For Zn2HgSn3P6 (P-4m2), we search for the biaxial strain in the (110) plane that gives an in-plane stress of −0.988 GPa within 0.200 GPa, using PET-MAD-S 1.6 in UPET. Runs exist only at the following settings: -2, -1, +1 and +2 %.

We start at +2 % and obtain 1.735 GPa. The current value is too high, and more stretching needs more tensile stress. The search therefore continues with +1 %, where it finds 0.873 GPa.

Drawing a straight line through the last two results, we expect the target at about −1.2 %. The run at −1 %, the nearest option, yields −0.994 GPa. The result is close enough to the target, and no further run is needed.